### A search over the biaxial strain in the (001) plane for a desired volume per atom in NbGa3 (I4/mmm)

This section seeks the biaxial strain in the (001) plane for which NbGa3 (I4/mmm) attains a volume per atom of 15.080 Å³, allowing a deviation of 0.040 Å³. The volume per atom is calculated with PBEsol using the unnamed code. Runs were possible at -1.5, -0.75, 0, +0.75 and +1.5 % only, and the discussion below is confined to these settings.

The search begins at +1.5 %, where the result is 15.809 Å³. At 0 %, the calculation gives 15.444 Å³. This setting was selected because the preceding value was too high and because stretching a crystal usually gives it more volume.

The straight line defined by the last two results crosses the target at roughly -1.50 %. The run at -1.5 %, the nearest setting, gives 15.078 Å³. This is sufficiently close to the target value of 15.080 Å³, and the search ends here.

The runs described above are collected in the table below, in the order in which they were carried out.

| strain (%) | volume per atom (Å³) |
|---|---|
| 1.5 | 15.809 |
| 0 | 15.444 |
| -1.5 | 15.078 |